At which thickness of a film with (001) faces does the mean nearest-neighbour distance of LaC2 (I4/mmm) reach 1.707 Å, within 0.001 Å? Calculations with PBEsol in the unnamed code answer this. Calculations can only be carried out at the following settings: 9.8, 13.1, 16.3 and 19.6 Å.

At 16.3 Å, the first calculation gives 1.716 Å.

Too high so far. To learn which way the value moves, we make a second run at 13.1 Å, which gives 1.710 Å.

We are moving the right way but have not arrived yet, so we continue to 9.8 Å. The result is 1.707 Å.

Since this value lies within the tolerance, no further run is needed.

Here are all the runs in the sequence in which they were done.

| thickness (Å) | mean nearest-neighbour distance (Å) |
|---|---|
| 16.3 | 1.716 |
| 13.1 | 1.710 |
| 9.8 | 1.707 |